Among 10 crystals of three elements, a crystal with a shear modulus of 37 GPa ± 2 GPa is sought. Candidates are calculated one by one with LDA in SIESTA. Table: mean nearest-neighbour distance of the candidates, from earlier calculations.

| candidate | mean nearest-neighbour distance (Å) |
|---|---|
| InAlN2 (P3m1) | 1.942 |
| Pt2NCl (P-4m2) | 2.111 |
| Cd2HgF6 (P-3m1) | 2.296 |
| SrPbSe2 (R-3m) | 3.059 |
| KMgF3 (cubic perovskite) | 2.119 |
| Ga2InSb3 (P3m1) | 2.660 |
| CdHg3Te4 (P-43m) | 2.804 |
| TaAu3S4 (P-43m) | 2.396 |
| BaSr3F8 (Pm-3m) | 2.485 |
| LiBiO3 (R-3c) | 1.933 |

In earlier results for crystals of three elements, mean nearest-neighbour distance and shear modulus mostly move in opposite directions, with a larger mean nearest-neighbour distance corresponding to a lower shear modulus. Candidates are chosen accordingly.

Run 1: KMgF3, shear modulus 55 GPa.

Above target, so the next choice is BaSr3F8, with a larger mean nearest-neighbour distance of 2.485 Å. It yields 36 GPa.

With a deviation from 37 GPa inside the tolerance, this crystal is the one sought.